## Screening crystals of space group R3m for a target effective electron mass

Problem: which of 8 crystals of space group R3m has an effective electron mass of 0.26 mₑ, to within 0.02 mₑ? We calculate the effective electron mass with PBE+D3(BJ) in VASP 6.6.1, one candidate at a time.

Previous calculations have already given the band gap of all candidates, summarised below.

```
candidate,band gap (eV)
WS2,0.92
Zn2AsI,0.36
La4Te3S3,0.88
ScBi2SbS6,0.76
BiSbSe2S,0.38
In4SeS3,0.57
GaInSe2,0.33
SiPbAsP,0.41
```

For crystals of space group R3m, earlier results suggest a simple rule: a larger band gap usually means a larger effective electron mass. We let this rule steer the search.

The first candidate is La4Te3S3, and its effective electron mass comes out as 0.74 mₑ. That is too high, so the next candidate has a smaller band gap: Zn2AsI, with 0.36 eV. It gives 0.09 mₑ. A linear estimate from the last two points suggests a band gap near 0.50 eV. The closest remaining candidate is In4SeS3, at 0.57 eV, which gives 0.11 mₑ. With the value too low, the next choice is ScBi2SbS6, which has a larger band gap of 0.76 eV and gives 0.26 mₑ. This is the crystal that meets the target of 0.26 mₑ, so the search is complete.